Adjusting biaxial strain in the (001) plane to bring PbTiO3 (P4mm) to a target electronic permittivity

Question: at which biaxial strain in the (001) plane does the electronic permittivity of PbTiO3 (P4mm) reach 6.8, within 0.1? I answer it with PBEsol calculations in Quantum ESPRESSO. The settings available to me are -3.6, -2.4, -1.2 and 0 %, and no others.

The first setting I try is 0 %. Result: 7.1.

My first run was at one end of the range of settings, and its value came out too high. That leaves only settings on one side, so I ran −1.2 % next. It gives 6.8. Close enough to 6.8. I stop the search after two runs.